The band gap of ZnSe (zinc blende) should reach 2.631 eV, within 0.040 eV. The thickness of a film with (110) faces needed for this is found by HSE06@PBE calculations in GPAW. The calculations use structures relaxed with PBEsol. Calculations are available only at 4, 8, 12 and 15.9 Å.

The first run, at 12 Å, gives 2.743 eV.

This is too high, and one run does not show which way to go. A second run at 8 Å gives 2.912 eV.

The result moved away from the target, so the next run is at 15.9 Å, on the other side, giving 2.645 eV.

The result is within tolerance, which ends the search after three runs.